Calculations with PBE in SIESTA are used to establish the biaxial strain in the (001) plane that gives SrTe (rock salt) a density of 4.739 g/cm³, to within 0.010 g/cm³. The available settings are restricted to -1.6, -0.8, 0, +0.8 and +1.6 %.

The first run, at -0.8 %, gives 4.809 g/cm³. Because stretching a crystal usually lowers its density, a value that is too high indicates on which side the search should continue. Accordingly, 0 % is tried next, and 4.744 g/cm³ is obtained. The result agrees with the target, 4.739 g/cm³, to within the tolerance. The search is therefore stopped.